The question was which of 11 crystals of space group F-43m has a maximum zone-centre phonon frequency without LO shift of 171.88 cm⁻¹, within 20.00 cm⁻¹. The maximum zone-centre phonon frequency without LO shift had to be calculated with MACE-MPA-0 in MACE for one candidate at a time. Each candidate's mean atomic mass, known in advance, is given below:

```
candidate   mean atomic mass (u)
TiNbCo4                     62.8
Mg4SiGeO8                   23.3
GaFeNiPt                    94.8
BaTeO4                      54.8
BaSrHfGeO6                  57.2
KLaZrBiO6                   57.4
NbCo4Mo                     70.8
BaCaLuAsO6                  52.3
KBaHfNbO6                   54.4
TaCo4Mo                     85.4
InNi2Au                    107.3
```

To choose the next candidate, I relied on earlier results for crystals of space group F-43m: those with a higher mean atomic mass mostly show a lower maximum zone-centre phonon frequency without LO shift.

The first candidate was BaTeO4, for which the maximum zone-centre phonon frequency without LO shift came out as 789.84 cm⁻¹.

This value is too high. A higher mean atomic mass was called for, so I chose InNi2Au, at 107.3 u, which gave 164.87 cm⁻¹.

At 164.87 cm⁻¹, InNi2Au meets the target of 171.88 cm⁻¹, and no further runs were needed after two runs.